For 13 crystals with the rock-salt structure, a refractive index of 1.82 is sought, within 0.05. One candidate at a time is calculated, using PBE in VASP 6.6.1.

Earlier work provides band gap for each candidate, as listed in the following table.

```
candidate  band gap (eV)
CsF                 5.26
SrS                 2.50
LiH                 2.97
YbSe                1.95
SrSe                2.23
CaSe                2.08
LiI                 4.26
KF                  5.94
BeS                 0.97
AgBr                0.69
AgI                 0.72
AgCl                0.92
KCl                 5.04
```

Earlier results are available for crystals with the rock-salt structure. They show that those with a larger band gap mostly have a lower refractive index, and the candidates are chosen accordingly.

The first choice is AgCl, with a result of 2.22.

The value is too high. The next candidate, SrS, has a larger band gap (2.50 eV). For it, 2.16 is obtained.

This is too high. So a crystal with a larger band gap is taken next: LiI, with 4.26 eV. It gives 2.03.

Too high a value is found. Next comes KCl, whose band gap is larger, at 5.04 eV. The result is 1.51.

The search ends without a match. From the results so far and the search rule, the wanted crystal should have a band gap between 4.26 eV and 5.04 eV. No untried candidate falls in this range. The closest result was obtained for LiI, at 2.03.